# In-plane stress of PtSeS (P3m1) as a function of biaxial strain in the (0001) plane

The question considered here is at which biaxial strain in the (0001) plane the in-plane stress of PtSeS (P3m1) reaches -3.910 GPa, to within 0.500 GPa. It is answered by calculations with rev-vdW-DF2 in VASP 6.6.1. The available settings are restricted to -3, -1.5, +1.5 and +3 %, and no intermediate values can be computed.

The first run, at -3 %, gives -5.079 GPa.

At this stage the result is too low. It is known that more stretching needs more tensile stress, and the search therefore moves to -1.5 %, where the value is -2.602 GPa. No available setting meets the tolerance. The results for -3 % and -1.5 %, which are neighbours, enclose the target of -3.910 GPa, and linear interpolation between them places it at about -2.3 %. The nearest result is that of -3 %, namely -5.079 GPa.